The aim is to find the share of Te replaced by Se for which SnPbTe2 (P4/mmm) has a lattice parameter c of 6.0496 Å, to within 0.0200 Å. Calculations with PBEsol, carried out in VASP, serve this purpose. Only the settings 0, 25, 50, 75 and 100 % are accessible to calculation.

A first calculation is carried out at 25 % and returns 6.2798 Å. As the value is too high and the direction of change is not yet known, a second run at 50 % is performed, with a result of 6.2047 Å. Since the previous change was in the right direction but too small, the setting is advanced to 75 %, where the result is 6.1106 Å. A linear estimate based on the last two results places the target near 91 %. The run is therefore made at 100 %, the closest available setting, and yields 6.0387 Å. The result is therefore close enough to the target of 6.0496 Å, and the search ends after four runs.